Target: a formation energy of −2.462 eV/atom, within 0.090 eV/atom. Candidates: 8 crystals of space group I4mm. Each is calculated in turn with r2SCAN, using VASP. Known mean nearest-neighbour distances of the candidates, from earlier calculations:

```
candidate    mean nearest-neighbour distance (Å)
Pt4SiGe3                                    2.48
Cd4SnTe2S3                                  2.68
Pd2Pt2SiGe3                                 2.49
TaNbWSi6                                    2.63
Cs2InAgClF5                                 2.39
SrPt2BiP                                    2.67
TiWO5                                       1.85
LaMgAlO4                                    1.88
```

In earlier results for crystals of space group I4mm, mean nearest-neighbour distances and formation energies mostly rise together. A larger mean nearest-neighbour distance thus suggests a higher formation energy. For Pt4SiGe3, the first candidate, the formation energy is −0.432 eV/atom. To lower the result, the next crystal has a smaller mean nearest-neighbour distance: TiWO5, 1.85 Å, giving −2.573 eV/atom. Linear estimate from the last two results: mean nearest-neighbour distance about 1.88 Å. The nearest remaining candidate, LaMgAlO4 at 1.88 Å, gives −2.736 eV/atom. LaMgAlO4 does not follow the guide, as its result moved away from the target. So more than mean nearest-neighbour distance matters, and the search continues. To raise the result, the next crystal has a larger mean nearest-neighbour distance: Cs2InAgClF5, 2.39 Å, giving −2.452 eV/atom. That is the crystal we were looking for, found after four runs.